The aim is to find the pressure at which the lattice parameter a of ReMoS4 (P2_1/m) reaches 5.65 Å, within 0.01 Å. Calculations with rev-vdW-DF2 in VASP are used to answer this. At settings other than 0, 2, 4 and 8 GPa, no runs could be done.

We start at 0 GPa, which gives 5.70 Å.

Up to this point the value was too high. It is known that pressure usually shortens the lattice parameters, so the search moved to 4 GPa and obtained 5.65 Å. The result lies close enough to 5.65 Å to count as a match, and the search stopped here.